The target is an electron affinity of 3.9 eV, with a tolerance of 0.1 eV. There are 8 films with (11-20) faces to choose from. Each electron affinity comes from an HSE06 calculation in VASP. The structures used here come from an earlier relaxation with PBE. Earlier calculations give the band gap for every candidate. They are listed here.

```
candidate        crystal structure             film  band gap (eV)
Al2CS(11-20)                   R3m            6.9 Å           1.91
Li2ICl(11-20)                 R-3m           10.0 Å           4.55
AlIn2As3(11-20)               P3m1            6.4 Å           1.10
Na3BrCl2(11-20)              P-6m2            4.0 Å           5.96
ScAlN2(11-20)                 P3m1            8.3 Å           3.09
Si2Sn(11-20)                 P-3m1  4.1 Å, H-capped           2.69
CaGa2As2(11-20)               R-3m            4.0 Å           1.67
Al2SbAs(11-20)                 R3m            6.3 Å           0.67
```

For films with (11-20) faces, earlier data link band gap and electron affinity in opposite directions. A larger band gap mostly comes with a smaller electron affinity. The search follows this link.

For CaGa2As2(11-20), the first candidate, the electron affinity is 2.7 eV. The value is too low. The next crystal, Al2SbAs(11-20), has a smaller band gap of 0.67 eV. The result is 4.8 eV. The last two results, joined by a straight line, suggest a band gap of about 1.10 eV. AlIn2As3(11-20) is nearest among those left, at 1.10 eV. It gives 4.4 eV. The search ends here without a match. Based on the results so far and the rule that guided the search, the wanted crystal should have a band gap between 1.10 eV and 1.67 eV. None of the untried candidates falls in that range. The closest result was that of AlIn2As3(11-20), at 4.4 eV.